### Which of the crystals of three elements reaches the wanted minimum direct gap?

The goal is a minimum direct gap of 3.8 eV, within 0.1 eV, among 10 crystals of three elements. We calculate candidates one by one with TPSS in VASP.

For each candidate we already know the mean atomic mass, as listed below.

| candidate | structure | mean atomic mass (u) |
|---|---|---|
| VFeSb | half-Heusler | 76.2 |
| Mg2GeO4 | spinel | 26.5 |
| CaTiO3 | cubic perovskite | 27.2 |
| AlInP2 | R3m | 50.9 |
| Ca2GeO4 | I4/mmm | 31.0 |
| Si3GeO8 | Cmmm | 23.7 |
| Ga2Si2O7 | C2/m | 28.0 |
| Lu2InN3 | P-3m1 | 84.5 |
| Mg2SnO4 | spinel | 33.0 |
| KBiS2 | R-3m | 78.0 |

For crystals of three elements, earlier results link a higher mean atomic mass to a smaller minimum direct gap in most cases, and we pick candidates accordingly.

1. Our first calculation, for Lu2InN3, yields 2.1 eV.
2. Too low, so we pick AlInP2, with a lower mean atomic mass of 50.9 u, and get 1.6 eV.
3. Contrary to the rule of thumb, the value for AlInP2 lies further off, so the mean atomic mass is not the whole story. We need a higher result, so we take Si3GeO8, with a lower mean atomic mass of 23.7 u. The calculation gives 3.8 eV.

Si3GeO8 meets the target with 3.8 eV, after three runs.